Determination of the pressure at which ScAlMgO4 (R3m) reaches a target band gap

This search determines the pressure that brings the band gap of ScAlMgO4 (R3m) to 5.078 eV, within 0.010 eV. Calculations use SCAN and are performed in VASP 6.6.1. Prior to these calculations, all structures were relaxed with PBEsol. Runs are available only at the following settings: 0, 2, 4 and 8 GPa.

At 0 GPa, the calculated value is 5.002 eV. The first run used a setting at one end of the available range and gave a value below the target. Only settings on one side remain. The next run uses 4 GPa and gives 5.158 eV. From a linear estimate the target lies at about 1.9 GPa. At 2 GPa, the nearest available setting, the value is 5.082 eV. The result agrees with the target of 5.078 eV within the tolerance. The search is complete after three runs.